**Density of states near the Fermi level of PdTe2 (CdI2 type) as a function of share of Te replaced by Se**

For PdTe2 (CdI2 type), the density of states near the Fermi level is to be brought to 0.480 states/eV per atom within 0.004 states/eV per atom by choosing the share of Te replaced by Se. Runs use PBEsol in VASP 6.6.1. Runs are possible only at 0, 37.5, 50, 87.5 and 100 %.

The first run, at 87.5 %, gives 0.413 states/eV per atom. Too low. The direction is not yet known, so a second run is made at 37.5 %. It gives 0.454 states/eV per atom. The last two runs, joined by a straight line, point to about 6 %. The run is made at 0 %, the nearest setting, and gives 0.481 states/eV per atom. The result is within the tolerance. The search is complete after three runs.